# Matching a chosen maximum zone-centre phonon frequency without LO shift within a set of crystals that contain iodine

We calculate the maximum zone-centre phonon frequency without LO shift of 10 crystals that contain iodine with MACE-MPA-0+D3(BJ) in MACE, one candidate at a time, until one comes within 20.00 cm⁻¹ of 227.06 cm⁻¹. Earlier calculations give the volume per atom of all candidates, collected in the following table.

<table>
<tr><th>candidate</th><th>volume per atom (Å³)</th></tr>
<tr><td>BiSbI6 (P312)</td><td>41.621</td></tr>
<tr><td>CdPbI4 (P2/m)</td><td>38.469</td></tr>
<tr><td>AgBiAsI (R3m)</td><td>27.766</td></tr>
<tr><td>BiSbI3Cl3 (P3)</td><td>37.545</td></tr>
<tr><td>NbIBrO (C2)</td><td>26.152</td></tr>
<tr><td>HfIN (R-3m)</td><td>20.464</td></tr>
<tr><td>In2IBrO2 (P4mm)</td><td>20.692</td></tr>
<tr><td>CsRbPb2I6 (P4/mmm)</td><td>50.177</td></tr>
<tr><td>SbAsI3Cl3 (P3)</td><td>36.022</td></tr>
<tr><td>Au2ICl (P4mm)</td><td>25.158</td></tr>
</table>

Among crystals that contain iodine, a larger volume per atom has mostly gone with a lower maximum zone-centre phonon frequency without LO shift in earlier results, and the search uses this to choose candidates.

Our first calculation is for HfIN, with a result of 561.76 cm⁻¹. That is too high, so we move to a crystal with a larger volume per atom: CdPbI4, at 38.469 Å³. It gives 120.40 cm⁻¹. Going by a straight line through the last two points, the target should sit at a volume per atom of about 34.118 Å³. The best match still available is SbAsI3Cl3, with 36.022 Å³. Its result is 292.98 cm⁻¹. Drawing a straight line through the two latest results, we expect the target near a volume per atom of 36.957 Å³. The closest remaining candidate is BiSbI3Cl3 (37.545 Å³), which gives 230.54 cm⁻¹. The calculation for BiSbI3Cl3 gives 230.54 cm⁻¹, so the target is met. In all, four runs were needed.